Aim: to find the thickness of a film with (11-20) faces at which the mean nearest-neighbour distance of ZnSiO3 (R3m) reaches 1.7519 Å, within 0.0009 Å. Method: MACE-MPA-0+D3(BJ) calculations in MACE 0.3.16. The available settings are limited to 6.3, 7.8, 9.4 and 11 Å, and each run uses one of these.

An initial run at 6.3 Å returns 1.7429 Å. Since the result at the extreme setting was already too low, the search continues on the one remaining side with 9.4 Å, which gives 1.7554 Å.

With the target lying between the results at 6.3 Å and 9.4 Å, a run at 7.8 Å follows, returning 1.7523 Å. At 7.8 Å, with 1.7523 Å, the target is met. The search took three runs.